Search of crystals of space group Cmmm for a wanted Young's modulus

Calculations with LDA in CP2K 2026.2 were used to find, among 9 crystals of space group Cmmm, one whose Young's modulus is 94 GPa, within 10 GPa. One candidate was calculated at a time. For each candidate the volume per atom was known beforehand from earlier calculations, as shown in the following table.

| candidate | volume per atom (Å³) |
|---|---|
| LaNi2Cu3 | 14.1 |
| GeSnO4 | 10.4 |
| TiSiO4 | 8.9 |
| SnPb3Se4 | 26.7 |
| SnPb3S4 | 24.1 |
| ZrGeO4 | 10.8 |
| SnPb3Te4 | 31.7 |
| MoGeO4 | 9.9 |
| Te | 31.4 |

The candidates were chosen with the help of earlier results for crystals of space group Cmmm, in which a larger volume per atom mostly goes together with a lower Young's modulus.

A value of 325 GPa was obtained for MoGeO4, the first candidate.

The result exceeded the target, and SnPb3Se4, whose volume per atom was 26.7 Å³, was chosen for its larger volume per atom. It gave 86 GPa.

This lies within the tolerance, and the search was stopped after two runs, with this crystal as the result.